**Finding the pressure that gives Cs2AgSbCl6 (Fm-3m) the wanted band gap**

The question is at which pressure the band gap of Cs2AgSbCl6 (Fm-3m) comes to 1.006 eV, within 0.020 eV. It is settled by PW91 calculations run in FLEUR MaX-R8.1. Relaxation was done separately, with r2SCAN, ahead of these calculations. Runs are possible only at 0, 2, 4 and 6 GPa.

Starting at 0 GPa: 1.299 eV. First run at an end of the range: too high. Remaining settings all lie on one side, and 4 GPa is next, with 1.084 eV. Following a straight line through the last two runs, about 5.5 GPa should hit the target. At 6 GPa, the nearest setting available, the result is 0.998 eV. This is within the tolerance, so the search ends.